Among 8 crystals of space group P6_122, the aim was to find one whose volume per atom is 23.4 Å³, give or take 0.3 Å³. Each candidate was calculated in turn with PBE, using the unnamed plane-wave code. We already have the mean atomic mass for all of them, as listed here.

| candidate | mean atomic mass (u) |
|---|---|
| Sn | 119 |
| P | 31 |
| Si | 28 |
| C | 12 |
| ZnO | 41 |
| BP | 21 |
| Pd | 106 |
| Ge | 73 |

For crystals of space group P6_122, previous results suggest that where the mean atomic mass is higher, the volume per atom is mostly larger too. I let that guide the search.

The search began with ZnO, giving 19.0 Å³. That is too low, so the next candidate had a higher mean atomic mass: Ge, at 73 u. It gave 23.5 Å³. With 23.5 Å³, Ge is within range of 23.4 Å³, which ended the search after two runs.